The aim is to locate the share of P replaced by As for which the volume per atom of Ca2PI (R-3m) comes to 28.126 Å³ within 0.060 Å³, using LDA in CP2K. Only 0, 33.3, 66.7 and 100 % are available as settings for the runs.

The first run, at 66.7 %, gives 28.513 Å³. That is too high, and since a single run does not show which way to go, a second run was made at 33.3 %, giving 28.123 Å³. That is within the tolerance of the target, so the search stops here.